In this exercise, we look for the share of Hf replaced by Zr at which Hf3CN2 (P2_1/m) has a lattice parameter c of 7.953 Å, to within 0.005 Å. The calculations use PET-OMat-S in UPET 0.3.1. You can only run the calculation at the following settings: 0, 33.3, 50, 83.3 and 100 %.

We start at 83.3 % and get 8.007 Å.

Too high so far. Since one run says nothing about the direction, we add a run at 33.3 %. It gives 7.953 Å.

We are within the tolerance now, so the search stops here after two runs.